### Target maximum atomic spin moment within crystals of space group P1

Calculations with PBEsol in the unnamed code, one candidate at a time, look for a maximum atomic spin moment of 1.553 μB within 0.040 μB among 10 crystals of space group P1. Each candidate's mean nearest-neighbour distance is already known from earlier calculations:

\begin{tabular}{lr}
\hline
candidate & mean nearest-neighbour distance (Å) \\
\hline
HfTiV2O8 & 1.87 \\
Al3Co8Si5 & 2.29 \\
CoCu2Ag2Rh3 & 2.54 \\
MgHf2CdFe4Re4 & 2.61 \\
Ti2NbVO8 & 1.92 \\
Co3Cu2Ag2Rh & 2.49 \\
FeGe2Te2Se & 2.62 \\
CoCuAgRh & 2.51 \\
HfMn3Fe3Si4Ge2 & 2.42 \\
Co6PtRh4Ir & 2.53 \\
\hline
\end{tabular}

In earlier results for crystals of space group P1, mean nearest-neighbour distances and maximum atomic spin moments mostly rise together: a larger mean nearest-neighbour distance usually means a larger maximum atomic spin moment. This guides the choice. First candidate: CoCuAgRh, 1.829 μB. The result is too high, which points to a smaller mean nearest-neighbour distance. The next candidate is therefore HfMn3Fe3Si4Ge2, with a mean nearest-neighbour distance of 2.42 Å, and it gives 1.557 μB. This crystal is the one looked for, and the search ends here.